Finding a crystal with a wanted ionisation energy among films that contain aluminium

There are 12 films that contain aluminium to choose from, and the one wanted has an ionisation energy of 5.914 eV, to within 0.050 eV. Its ionisation energy is found by calculations with PBEsol+D3 in SIESTA, done for one candidate after another. The crystal structures used here had been relaxed beforehand with a different method, PBE. From previous calculations, the band gap is known for all of the candidates. These values are collected in the table.

| candidate | crystal structure | film | band gap (eV) |
|---|---|---|---|
| Al2InSb3(11-20) | P3m1 | 4.5 Å | 1.40 |
| InAlN2(11-20) | P3m1 | 8.3 Å | 0.98 |
| AlGa2AsP2(11-20) | P3m1 | 4.0 Å | 1.93 |
| AlN(110) | zinc blende | 6.2 Å | 2.46 |
| AlGa2SbAs2(010) | Cm | 6.3 Å | 0.21 |
| AlIn2P3(11-20) | P3m1 | 4.1 Å | 2.01 |
| AlSb(110) | zinc blende | 13.2 Å | 0.67 |
| AlInAsP(11-20) | R3m | 6.2 Å | 0.46 |
| AlGa4Sb5(11-20) | R3m | 8.8 Å | 0.68 |
| GaAlSb2(11-20) | R3m | 13.2 Å | 0.68 |
| AlGaO3(11-20) | R3c | 9.9 Å | 2.07 |
| AlGa5N6(10-10) | P31m | 14.4 Å | 1.99 |

Among films that contain aluminium, a larger band gap has mostly been found together with a higher ionisation energy in earlier results, so this helped decide which candidate to try next. The search starts with AlGa2SbAs2(010), which gives 4.919 eV. The value is too low. The next choice is therefore InAlN2(11-20), which has a larger band gap of 0.98 eV, and its result is 5.231 eV. Since the result is below the target, a crystal with a larger band gap is chosen next. This is AlGa5N6(10-10), whose band gap is 1.99 eV, and it gives 5.880 eV. Since this lies within the tolerance, this crystal is the one being searched for.